### Finding the pressure that gives GeSn3O4 (Cm) a chosen density

In this search, the setting that changes is the pressure, and the goal is a density of 6.13 g/cm³ for GeSn3O4 (Cm), within 0.03 g/cm³. All runs use rVV10 in VASP 6.6.1. It helps to keep in mind that the calculations cover just 0, 1, 2 and 3 GPa, and nothing beyond these settings.

At 1 GPa, the starting point, the result is 5.95 g/cm³.

The value so far is too low. Since pressure raises the density, the next setting to try is 2 GPa, on the side this points to. It gives 6.11 g/cm³. This is close enough to the target of 6.13 g/cm³, so the search stops after two runs.